Solution: picking one of the crystals of three elements with a set formation energy

Using PBE in GPAW 26.7.0, candidates among 8 crystals of three elements are calculated one by one until one has a formation energy within 0.08 eV/atom of −1.94 eV/atom. Known mean nearest-neighbour distances of the candidates, from earlier calculations, are listed below.

| candidate | mean nearest-neighbour distance (Å) |
|---|---|
| SrPbP (P-6m2) | 3.0629 |
| ZrHfO4 (P-4m2) | 2.0766 |
| MgZn3O4 (Cm) | 1.9914 |
| ZnCdSb4 (F222) | 2.7936 |
| VFe2Sn (I4/mmm) | 2.6087 |
| In3Cu4Sn (Pmm2) | 2.6565 |
| WMoO6 (P4/mmm) | 1.9093 |
| CdSnS3 (R-3) | 2.5691 |

Guide for the choice: in earlier results for crystals of three elements, the formation energy is mostly higher where the mean nearest-neighbour distance is larger.

1. Starting with In3Cu4Sn, the result is 0.02 eV/atom.
2. To bring the value down, MgZn3O4 is taken next, since its mean nearest-neighbour distance is smaller (1.9914 Å). The result is −1.72 eV/atom.
3. That is too high, so a crystal with a smaller mean nearest-neighbour distance comes next: WMoO6, with a mean nearest-neighbour distance of 1.9093 Å. It gives −1.98 eV/atom.

The search therefore ends here, after three runs, with the crystal that reaches −1.94 eV/atom.